**Searching crystals of space group Cm for a target volume per atom**

11 crystals of space group Cm are candidates. Target volume per atom: 12.1 Å³, within 0.5 Å³. Each is calculated in turn with PBEsol in VASP.

Candidates and their known mean atomic mass:

| candidate | mean atomic mass (u) |
|---|---|
| Ta3AlSi2C5 | 62 |
| Al5Ga3As4N4 | 44 |
| AlInSe3 | 76 |
| AlBSb2 | 70 |
| ZnCd6Te6S | 110 |
| Al2Ga2As3P | 56 |
| Ga2In3N5 | 55 |
| MgZnSiO4 | 26 |
| CdSiO3 | 38 |
| TaNbBi2 | 173 |
| YSc3B2N6 | 27 |

The choice is guided by earlier results for crystals of space group Cm: where the mean atomic mass is higher, the volume per atom is mostly larger. ZnCd6Te6S first: 31.7 Å³. To bring the result down, MgZnSiO4 was tried, having a lower mean atomic mass of 26 u. It gives 11.2 Å³. Linear estimate from the last two results: mean atomic mass about 30 u. Closest remaining is YSc3B2N6, at 27 u, giving 14.5 Å³. The search ended without a match after three runs. From the results so far and the search rule, the wanted crystal should have a mean atomic mass between 26 u and 27 u, but no untried candidate falls in that range. The closest result was that of MgZnSiO4, at 11.2 Å³.